# A crystal with a set refractive index, chosen from crystals that contain arsenic

Among 12 crystals that contain arsenic, the aim is to find a crystal with a refractive index of 2.557, within 0.050. The calculations use PBEsol in the unnamed code and treat one candidate at a time.

For each candidate, the band gap is already known from earlier calculations and is given below.

| candidate | structure | band gap (eV) |
|---|---|---|
| CaAlAsO | P6_3mc | 2.0 |
| ZrTiCo2As2 | P-4m2 | 1.1 |
| Al4AsP3 | Cm | 1.3 |
| Al5GaAs3P3 | Cm | 1.3 |
| SrAs2O6 | P-31m | 3.6 |
| B4AsP3 | Cm | 0.9 |
| LiAsO3 | R-3 | 3.8 |
| ZnAlAsSe | R3m | 1.3 |
| Sc3AgAs2Se2 | P-4m2 | 1.0 |
| Al4AsP3 | Amm2 | 1.2 |
| Al2Ga4AsP5 | Pmm2 | 1.3 |
| Al3AsP2 | Imm2 | 1.3 |

Since earlier results for crystals that contain arsenic show that those with a larger band gap mostly have a lower refractive index, the band gap of each candidate offered a guide to where its refractive index would lie.

B4AsP3 is calculated first. Its refractive index is 3.067. The result is too high. Turning to a larger band gap, the next candidate is CaAlAsO (2.0 eV), which gives 2.568. This crystal is the one that was looked for, and the search ends after two runs.